### Search over pressure for a target density in TiAlBi2O6 (I4/m)

For TiAlBi2O6 (I4/m), the goal is a density of 8.88 g/cm³ within 0.03 g/cm³, and the pressure that gives it is sought through PET-OMAD-S calculations in UPET. The available settings were limited to 0, 3, 6 and 12 GPa.

With the setting at 0 GPa, the first result is 8.60 g/cm³. It is known that pressure raises the density. With the current value too low, this points to 3 GPa, and the result there is 8.74 g/cm³. A straight line through the last two runs reaches the target at about 6.0 GPa. The nearest available setting is 6 GPa, which gives 8.87 g/cm³. Here the target of 8.88 g/cm³ is met within the tolerance, after three runs in total.

Below, the runs are collected in the order in which they were performed.

| pressure (GPa) | density (g/cm³) |
|---|---|
| 0 | 8.60 |
| 3 | 8.74 |
| 6 | 8.87 |